**InCuW2O8 (P2): the strain along [001] under uniaxial stress required for a prescribed mean nearest-neighbour distance**

We sought the strain along [001] under uniaxial stress at which the mean nearest-neighbour distance of InCuW2O8 (P2) reaches 1.9047 Å, within 0.0006 Å, using PBEsol calculations in VASP. Runs can be carried out only at -2, -1, 0, +1 and +2 %, with no intermediate settings.

At 0 %, the initial run returns 1.9020 Å.

It is known that stretching a crystal usually moves its atoms apart. As the value reached so far is too low, the search moves to the side this points to, where +1 % gives 1.9051 Å.

Since this is within the tolerance, the search is complete after two runs.

Interpolated between the runs, the setting giving precisely 1.9047 Å lies at about +0.87 %.